RuSe2 (Pa-3) and the pressure needed for a target mean nearest-neighbour distance

At which pressure does the mean nearest-neighbour distance of RuSe2 (Pa-3) reach 2.4376 Å, within 0.0010 Å? Calculations with PBEsol in Quantum ESPRESSO 7.5 answer this. Each candidate setting must come from this list: 0, 1.5, 3, 4.5 and 6 GPa.

The first run, at 3 GPa, gives 2.4442 Å. The value so far is too high. Since pressure usually brings the atoms closer together, the next run moves to 6 GPa, which gives 2.4308 Å.

Fitting a straight line to the last two runs, we expect the target at about 4.5 GPa. The run at 4.5 GPa, the nearest setting, returns 2.4374 Å. That is within the tolerance, so the search stops here.